At which biaxial strain in the (001) plane does MnCoP (Pnma) attain a volume per atom of 11.05 Å³, within 0.02 Å³? PBE calculations in VASP 6.6.1 address this. We considered exclusively the values -2.25, -1.5, -0.75 and 0 %.

The first run, at 0 %, gives 11.27 Å³.

At this stage the result is too high. It is known that stretching a crystal usually gives it more volume. The search therefore moves to -0.75 %, which yields 11.16 Å³.

A straight line through the last two runs reaches the target near -1.50 %. The nearest available setting, -1.5 %, gives 11.05 Å³.

This value is within the tolerance, and the search stops here after three runs.